Biaxial strain in the (001) plane and the volume per atom of Zr2VRu3Si3 (Amm2)

Calculations with SevenNet-0, performed in SevenNet, are used to determine the biaxial strain in the (001) plane at which Zr2VRu3Si3 (Amm2) attains a volume per atom of 15.223 Å³, within 0.020 Å³. Runs are restricted to the settings -1, 0, +1 and +2 %.

The initial run is made at 0 % and gives 15.342 Å³.

At this stage the result was too high. It is known that stretching a crystal usually gives it more volume. Accordingly, the search moved to -1 %, where the calculated value was 15.212 Å³.

This satisfies the tolerance. In total the search comprised two runs.